Question: at which strain along [0001] under uniaxial stress does the density of Mg2TiSiO6 (R3) reach 3.919 g/cm³, within 0.005 g/cm³? We answer this with PBEsol calculations in VASP 6.6.1. The list of possible settings is fixed: -3.6, -2.4, -1.2 and 0 %. Runs at other settings are not possible.

We start at 0 %. The result is 3.861 g/cm³. The last result is too low. The relevant physics is that stretching a crystal usually lowers its density. −1.2 % lies on the side this suggests. Its result is 3.892 g/cm³.

A straight line through the last two points hits the target near −2.2 %. Running at −2.4 %, the closest setting, gives 3.922 g/cm³. This value is close enough to the target of 3.919 g/cm³. The search took three runs.